Using MACE 0.3.16 at the MACE-MPA-0 level, we search for the pressure at which ZrRu (CsCl type) attains a lattice parameter a of 3.22 Å, to within 0.01 Å. The settings considered here are limited to 0, 3, 6 and 12 GPa.

The first calculation, at 6 GPa, gives 3.25 Å.

The result to date is too high. It is established that pressure usually shortens the lattice parameters, so the search continues with 12 GPa, for which a value of 3.22 Å is obtained.

This value meets the target within the tolerance, and no further calculations are required.